# Finding the strain along [100] under uniaxial stress that gives TiMo5 (P4/mmm) a chosen transverse strain

The strain along [100] under uniaxial stress is varied until the transverse strain of TiMo5 (P4/mmm), calculated with CHGNet 0.3.0 in the chgnet package, lies within 0.1 % of 0.8 %. Calculations are available only at -2, -1, +1 and +2 %.

A first run at +1 % yields -0.4 %.

-2 % comes next and gives 0.8 %. It was chosen because the value so far is too low and a crystal that is stretched in one direction usually shrinks across it.

That lies close enough to the target of 0.8 %, and the search stops here.